Which biaxial strain in the (100) plane gives Al2Cu2TeS3 (C2) a volume per atom of 20.313 Å³, within 0.020 Å³? Runs with PBEsol in VASP are used to find it. Runs are available only at 0, +0.75, +1.5 and +2.25 %.

Run one is at 0 % and gives 19.995 Å³. So far the result is too low. Because stretching a crystal usually gives it more volume, the search moved to +1.5 %. That run gave 20.212 Å³. A straight line through the last two runs reaches the target at about +2.20 %. The nearest available setting is +2.25 %. It gives 20.311 Å³. This value lies close enough to the target of 20.313 Å³. The search is complete.